Of 12 crystals that contain scandium, which reaches an electronic permittivity of 6.291 (tolerance 0.100)? Each candidate is calculated in turn with PBEsol in VASP. Known band gap per candidate, taken from previous calculations:

```
candidate	structure	band gap (eV)
Sc2Si2O7	C2/m	4.392
La2ScAlO6	R-3	4.390
ScInBN3	P3m1	1.109
ScAl2In3N6	C2/m	1.810
YScAlGaN4	Pm	1.785
Sc3Zn2GaO8	R-3m	2.914
ScAl2InN4	P-42m	2.311
ScAl2InN4	R3m	1.502
Sc2Ti2O7	C2/m	3.652
Sc2AlN3	Imm2	2.291
YScTaNbO8	P2	3.709
ScAl5N6	C2/m	2.513
```

Guide for the search: in crystals that contain scandium, earlier results pair a larger band gap mostly with a lower electronic permittivity. Starting with Sc2Si2O7, the electronic permittivity comes out as 3.596. Being below the target, this result points to a crystal with a smaller band gap. Sc3Zn2GaO8, whose band gap is 2.914 eV, gives 4.507. Since the value is below the target, ScAl2In3N6 follows, with its smaller band gap of 1.810 eV. It gives 8.071. Straight-line estimate: band gap 2.361 eV. Next: ScAl2InN4 (P-42m), at 2.311 eV. Result 6.010. Linear estimate from the last two results: band gap about 2.243 eV. Closest remaining candidate Sc2AlN3 (2.291 eV) gives 6.256. That matches the target within tolerance. The search ends with this crystal.